Which of 14 crystals of space group P3m1 has a mean nearest-neighbour distance of 2.54 Å, within 0.02 Å? The mean nearest-neighbour distance is calculated with PBE in GPAW 26.7.0, one candidate at a time. The mean atomic mass of each candidate, known beforehand, is listed below.

```
candidate     mean atomic mass (u)
Si5Ge                           36
SiSn2Pb                        118
Ti2TaCo8W                       78
MnHgPI                         103
SiGe4Sn                         73
ZrHfTaO6                        61
Ga3AsP2                         58
Ge7Pb                           89
Ba2Zr2TiPbO9                    57
CdCu3Se2S2                      66
TaNbMo                         123
InAgAu2Sn                      147
Zn6TeSe2S3                      65
Si2Pb3C3                        89
```

Among crystals of space group P3m1, a higher mean atomic mass has mostly gone with a larger mean nearest-neighbour distance in earlier results, and the search uses this.

First run: Ga3AsP2, giving 2.42 Å. The result is below the target. We move to a higher mean atomic mass and take SiGe4Sn (73 u), which gives 2.49 Å. Too low, so next comes a crystal with a higher mean atomic mass: Ti2TaCo8W, at 78 u. It gives 2.47 Å. Ti2TaCo8W gives a result further from the target than its mean atomic mass would suggest. The mean atomic mass is not all that counts, and the search goes on. Since that is too low, Ge7Pb, with a higher mean atomic mass of 89 u, is next. Result: 2.53 Å. That is the crystal sought. Search complete after four runs.